Finding the biaxial strain in the (11-20) plane that sets the band gap of AlN (wurtzite)

Which biaxial strain in the (11-20) plane brings the band gap of AlN (wurtzite) to 5.674 eV within 0.010 eV? Runs with HSE06 in VASP answer this. Geometries were taken from an earlier relaxation with r2SCAN. We can only run the calculations at -2.4, -1.6, -0.8 and 0 %.

We start at 0 %. The result is 5.633 eV. After a first run at the end of the range that came out too low, only one direction is left. -1.6 % gives 5.759 eV. From the last two runs, a straight line hits the target at roughly -0.52 %. At -0.8 %, the closest setting, the result is 5.702 eV. We found no setting within the tolerance. The target of 5.674 eV lies between the values for -0.8 % and 0 %. Of these, -0.8 % is closer, at 5.702 eV. Interpolating between the two gives roughly -0.48 %.